Suppose we need Ga2BAs3 (P3m1) with a band gap of 0.55 eV, within 0.01 eV. Which biaxial strain in the (0001) plane achieves this? Calculations with HSE06 in VASP will tell. Structural relaxation was not part of these runs: it had been done before with PBE. Calculations are available only at the following settings: -1, 0, +1 and +2 %.

The first run, at +1 %, gives 0.51 eV.

The value is too low, but one result does not show the direction. A second run at -1 % gives 0.65 eV.

From a linear estimate based on the last two results, the target lies near +0.4 %. At 0 %, the closest setting, the result is 0.58 eV.

The settings 0 % and +1 % are neighbours, and the target of 0.55 eV lies between their results, yet neither result is close enough. The nearer one is 0 %, with 0.58 eV. A straight line between the two results reaches the target at about +0.4 %.